The question is which strain along [1-100] under uniaxial stress brings the volume per atom of Ga4TeSe3 (P3m1) to 25.695 Å³, within 0.020 Å³. Each run uses PBE+D3(BJ) in GPAW. Available settings for runs: -2.25, -1.5, -0.75 and 0 %, and none in between.

Run one: -2.25 %, with 25.603 Å³. The value so far is too low. Since stretching a crystal usually gives it more volume, the next run uses -1.5 %, which gives 25.706 Å³. The result lies within tolerance, and the search is complete after two runs.